Which biaxial strain in the (001) plane brings the minimum direct gap of VIn2PO8 (Amm2) to 2.578 eV? We accept results within 0.020 eV. Each run is done with CP2K 2026.2 at the rev-vdW-DF2 level. The list of possible settings is fixed: 0, +1.2, +2.4 and +3.6 %. Runs at other settings are not possible.

Starting point: 0 %. This gives 2.680 eV. Run one sat at the edge of the available settings. The value it gave was too high. So the search can only move one way from here. Next up is +2.4 %, which gives 2.453 eV. A linear estimate from the last two points puts the target near +1.1 %. We run +1.2 %, the closest setting. It gives 2.576 eV. The result falls within the tolerance. The search is done, with three runs in total.